Density of Ta (bcc) as a function of biaxial strain in the (110) plane

For Ta (bcc), the biaxial strain in the (110) plane is sought at which the density equals 16.16 g/cm³, within 0.03 g/cm³. Calculations with spline MEAM, carried out in LAMMPS, provide the answer. It should be understood that results can be obtained solely at 0, +1.5, +3 and +4.5 %.

Starting at 0 %, one obtains 16.37 g/cm³. The next run uses +1.5 % and gives 16.15 g/cm³. This setting was chosen because the value so far was too high, and stretching a crystal usually lowers its density. This value lies within the tolerance, so no further runs are needed. Exactly 16.16 g/cm³ would, on interpolation between the runs, correspond to a setting of about +1.43 %.